### Selection of crystals that contain nitrogen by density of states near the Fermi level

This entry searches 9 crystals that contain nitrogen for a density of states near the Fermi level of 0.232 states/eV per atom, allowing a deviation of 0.020 states/eV per atom. Each candidate is calculated separately with r2SCAN+rVV10 in VASP. Structural relaxation preceded these calculations and was carried out with PBE+D3(BJ).

As a guide, the table below gives the mean atomic mass, which is known for every candidate:

```
candidate  structure  mean atomic mass (u)
InBBiN            Cm                  87.2
AlP3N4         P-6m2                  22.0
InB3N4         P-6m2                  25.4
AlInB2N4        P3m1                  27.4
NbMoI2N2       P-6m2                  78.4
AlBAsN          Pmm2                  31.7
WMoN2Cl2       P-6m2                  63.1
Al4As2PN        Pmm2                  37.8
AlB3AsN3        P3m1                  22.0
```

The choice follows a trend seen in earlier results for crystals that contain nitrogen, in which a higher mean atomic mass mostly goes with a higher density of states near the Fermi level.

For AlB3AsN3, the first candidate, the calculation yields 0.106 states/eV per atom. The value lies below the target. The search therefore turns to Al4As2PN, whose mean atomic mass of 37.8 u is higher, and obtains 0.164 states/eV per atom. On a linear estimate from the two most recent results, the target corresponds to a mean atomic mass near 56.3 u. The closest remaining candidate is WMoN2Cl2, at 63.1 u. Its result is 0.677 states/eV per atom. The search is concluded with a negative result. According to the results so far and the rule applied, the mean atomic mass of the sought crystal ought to lie in the interval from 37.8 u to 63.1 u. Every untried candidate lies outside it. The closest value recorded is 0.164 states/eV per atom, for Al4As2PN.